We looked for the biaxial strain in the (0001) plane that brings the density of ZrN (NiAs type) to 7.57 g/cm³ (tolerance 0.03 g/cm³), calculating with r2SCAN in VASP. Calculations can only be run at the following settings: -3, -1.5, 0, +1.5 and +3 %.

The run at +1.5 % comes out at 7.07 g/cm³. The current value is too low. As stretching a crystal usually lowers its density, -1.5 % is the sensible next step, and it gives 7.41 g/cm³. The last two points, joined by a straight line, meet the target at about -2.9 %. We used -3 %, the nearest setting, which gives 7.58 g/cm³. That is within the tolerance of the target, so the search stops here.